### Locating a target band gap among crystals of space group Pmn2_1

The question is which of 13 crystals of space group Pmn2_1 has a band gap of 2.47 eV, within 0.20 eV. The band gap is calculated with HSE06 in VASP, one candidate at a time. The calculations start from structures relaxed earlier with PBEsol.

The mean atomic mass of each candidate is already known and is listed below.

| candidate | mean atomic mass (u) |
|---|---|
| Au3PS4 | 94 |
| TaNbO5 | 51 |
| AlCuTe2 | 86 |
| Zn2SeS | 60 |
| YTi2AuO6 | 48 |
| Sr2Ca2GeSn | 74 |
| Li3VO4 | 17 |
| GaAgSe2 | 84 |
| FeSeS | 56 |
| Zr2SiPb | 104 |
| RuAsP | 69 |
| ZrTiO4 | 34 |
| Al2AsP | 40 |

Since earlier results for crystals of space group Pmn2_1 mostly pair a higher mean atomic mass with a smaller band gap, the search is steered accordingly.

The calculation for Au3PS4, taken first, yields 1.88 eV. This result is too low, so a crystal with a lower mean atomic mass is taken next: GaAgSe2, with a mean atomic mass of 84 u. It gives 0.00 eV. Against expectation from the mean atomic mass, the result for GaAgSe2 lies further from the target. Further candidates follow. Since the result is too low, YTi2AuO6 is taken next, with its lower mean atomic mass of 48 u. It gives 2.48 eV. The result meets the target of 2.47 eV within the tolerance, so this is the crystal sought.